### Searching among crystals that contain silver for a prescribed band gap

To identify, among 12 crystals that contain silver, a crystal with a band gap of 1.14 eV to within 0.10 eV, HSE06@PBE calculations in GPAW are carried out for one candidate after another. The crystal structures had previously been relaxed with PBE. The candidates, together with their mean atomic mass, already known, are set out below.

| candidate | structure | mean atomic mass (u) |
|---|---|---|
| GaAgO2 | P6_3/mmc | 52 |
| AgAu3As4O12 | C2 | 60 |
| AgHF2 | R-3m | 37 |
| TaNbAg2O6 | R-3 | 59 |
| NaAlGaAgO4 | P3m1 | 36 |
| Ag2IBr | P4/nmm | 106 |
| AgBiS2 | R-3m | 95 |
| Sr2InAgO4 | P4/mmm | 58 |
| Li2AgF3 | P-3m1 | 30 |
| Cs2YAgF6 | Fm-3m | 58 |
| BaAg2SnS4 | I222 | 75 |
| Cs4LiAgBi2 | Amm2 | 133 |

Earlier results for crystals that contain silver show that those with a higher mean atomic mass mostly have a smaller band gap, and this guides the choice of candidate. For GaAgO2, the first crystal calculated, the band gap is 1.76 eV. The value lies above the target, and AgAu3As4O12, whose mean atomic mass of 60 u is higher, is tried next. The result is 2.87 eV. The calculation for AgAu3As4O12 runs counter to the rule of thumb and takes the result further from the target. Clearly, the mean atomic mass is not the whole story, and the search continues. Being too high, the result points towards a higher mean atomic mass. The choice falls on Ag2IBr (106 u), which gives 1.84 eV. As the result exceeds the target, the next candidate should have a higher mean atomic mass. Cs4LiAgBi2, with 133 u, yields 1.12 eV. This is the crystal that was sought, and the search ends after four runs.